The strain normal to the plane of HfSe2 (CdI2 type) should reach -0.339 % within 0.060 %. The biaxial strain in the (0001) plane is varied to find the point. Method: PBE+D3(BJ), program: VASP. The available settings are -1.6, -0.8, +0.8 and +1.6 %. No others can be run.

First setting -0.8 %. The value comes out as 0.302 %.

The value so far is too high. It is known that a crystal that is stretched in a plane usually gets thinner across it. So the next setting is +0.8 %. It gives -0.312 %.

The value is within the tolerance. The target was -0.339 %. Runs made: two runs.